We search 9 crystals that contain oxygen for one with an electronic permittivity of 5.262, allowing 0.060 either way. Each candidate is calculated on its own, with AM05 in VASP 6.6.1. Before we start, it helps to look at the minimum direct gap of each candidate. These values come from earlier calculations:

```json
[
  {"candidate": "SiO2", "structure": "Pa-3", "minimum direct gap (eV)": 4.5},
  {"candidate": "SrSiO3", "structure": "cubic perovskite", "minimum direct gap (eV)": 3.6},
  {"candidate": "Be4Se3O", "structure": "P-43m", "minimum direct gap (eV)": 1.6},
  {"candidate": "Ca2SiO4", "structure": "I4/mmm", "minimum direct gap (eV)": 5.1},
  {"candidate": "LaGaO3", "structure": "R-3c", "minimum direct gap (eV)": 3.9},
  {"candidate": "BeO", "structure": "P4_2/mnm", "minimum direct gap (eV)": 7.2},
  {"candidate": "MgTiO3", "structure": "P4mm", "minimum direct gap (eV)": 3.2},
  {"candidate": "HfGeO4", "structure": "I-4m2", "minimum direct gap (eV)": 3.3},
  {"candidate": "Be4S3O", "structure": "P-43m", "minimum direct gap (eV)": 2.4}
]
```

To choose well, we use what earlier results show for crystals that contain oxygen, namely that a larger minimum direct gap mostly comes with a lower electronic permittivity.

Our first candidate, Ca2SiO4, gives 3.778.

Too low. So we look for a smaller minimum direct gap and choose Be4S3O, at 2.4 eV. Its result is 5.232.

So this is the crystal we were looking for, and the search stops here after two runs.